**Finding a given formation energy among crystals that contain oxygen**

We look for a formation energy of −2.77 eV/atom, within 0.03 eV/atom, among 11 crystals that contain oxygen. Each candidate gets its own r2SCAN+D4 calculation in the unnamed plane-wave code. Each candidate's mean atomic mass is already available. The table shows it:

<table>
<tr><th>candidate</th><th>structure</th><th>mean atomic mass (u)</th></tr>
<tr><td>CaO</td><td>CsCl type</td><td>28.04</td></tr>
<tr><td>PbZrO3</td><td>Amm2</td><td>69.28</td></tr>
<tr><td>PbZrO3</td><td>Pm-3m</td><td>69.28</td></tr>
<tr><td>Li2O2</td><td>P6_3/mmc</td><td>11.47</td></tr>
<tr><td>Na2MoO4</td><td>spinel</td><td>29.42</td></tr>
<tr><td>Na2CrO4</td><td>Cmcm</td><td>23.14</td></tr>
<tr><td>V2O5</td><td>C2/m</td><td>25.98</td></tr>
<tr><td>Nb2O5</td><td>C2/c</td><td>37.97</td></tr>
<tr><td>ZnWO4</td><td>P2/c</td><td>52.20</td></tr>
<tr><td>V2O5</td><td>Pmmn</td><td>25.98</td></tr>
<tr><td>V2O5</td><td>P2_1/m</td><td>25.98</td></tr>
</table>

We rely on a trend seen in crystals that contain oxygen. There, the formation energy is mostly lower when the mean atomic mass is higher. The trend applies only to crystals that contain oxygen.

The first candidate is Na2MoO4. Its formation energy comes out at −2.26 eV/atom. Since the result is too high, the next choice is ZnWO4, with a higher mean atomic mass of 52.20 u. The calculation gives −2.17 eV/atom. ZnWO4 does not follow the rule of thumb. Its result lies further from the target. The mean atomic mass is clearly not the only factor, and the search goes on. Since the result is too high, the next choice is PbZrO3 (Amm2), with a higher mean atomic mass of 69.28 u. The calculation gives −2.75 eV/atom. This is within the tolerance. The search is complete.